**Which of the films that contain phosphorus has the wanted electron affinity**

Out of 14 films that contain phosphorus, I wanted one whose electron affinity came to 4.353 eV within 0.040 eV. I ran SCAN calculations in GPAW, one candidate after another. Before these runs, the structures had already been relaxed with PBEsol. The table below lists the band gap of each candidate, taken from earlier calculations.

```
candidate         crystal structure                    film  band gap (eV)
Al3As2P(010)                     Cc                  11.9 Å            1.3
GaTlAsP(11-20)                  R3m                   6.2 Å            0.5
GaBP2(11-20)                   P3m1                   3.5 Å            1.5
Al2GaAsP2(11-20)               P3m1                   3.9 Å            2.3
Ga2SbP(110)                       –  8 Å, Sb at the surface            0.2
AlGaSbP(11-20)                 P3m1                  12.3 Å            0.9
GaP(110)                zinc blende                   5.8 Å            0.6
AlBPN(11-20)                    R3m                   9.5 Å            1.4
AlP(110)                zinc blende                   7.7 Å            1.7
SrInP(001)                        –  9 Å, In at the surface            0.3
Al2GaAs2P(11-20)               P3m1                   4.0 Å            2.2
Al3Ga2As3P2(010)                 Cm                   4.0 Å            2.1
Ga2AsP(11-20)                   R3m                   7.8 Å            1.3
AlGa2As2P(11-20)               P3m1                   7.9 Å            1.3
```

For films that contain phosphorus, a larger band gap had mostly gone with a smaller electron affinity in earlier results. I chose candidates with that in mind.

First I calculated GaP(110). Its electron affinity was 5.058 eV. The result was above the target, so the next candidate needed a larger band gap. I chose AlP(110) (1.7 eV), which gave 4.351 eV. That matched the target of 4.353 eV within the tolerance, which made this crystal the answer.